Here the strain along [1-100] under uniaxial stress is varied until the volume per atom of Mn2Sn (P6_3/mmc) comes to 16.066 Å³, allowing 0.005 Å³ either way. Each run is a PET-OMat-S calculation in UPET 0.3.1. Of all the settings one might want, only -1, -0.5, 0, +0.5 and +1 % can actually be computed.

At 0 % the result is 16.039 Å³. The value so far is too low. Since stretching a crystal usually gives it more volume, the next setting to try is +1 %, which gives 16.086 Å³. Drawing a straight line through the last two points puts the target near +0.57 %. I used +0.5 %, the closest available setting, and got 16.065 Å³. That falls within the tolerance around the target, which ends the search.